To find the biaxial strain in the (001) plane at which GeSnTeSe (Pmm2) has a mean nearest-neighbour distance of 2.830 Å (within 0.002 Å), I ran a series of PBEsol calculations with GPAW. Only -0.75, 0, +0.75 and +1.5 % are available as settings for the runs.

The first run, at −0.75 %, gives 2.805 Å.

At this point the result is too low. We know that stretching a crystal usually moves its atoms apart, so the search moves to 0 %, and that run gives 2.819 Å.

From a straight line through the last two runs, the target should be met at around +0.59 %. The closest setting is +0.75 %, and it gives 2.830 Å.

This is close enough to the target of 2.830 Å, and the search ends after three runs.

For reference, here are all the runs described above, in the order I made them:

\begin{tabular}{lr}
\hline
strain (\%) & mean nearest-neighbour distance (Å) \\
\hline
-0.75 & 2.805 \\
0 & 2.819 \\
0.75 & 2.830 \\
\hline
\end{tabular}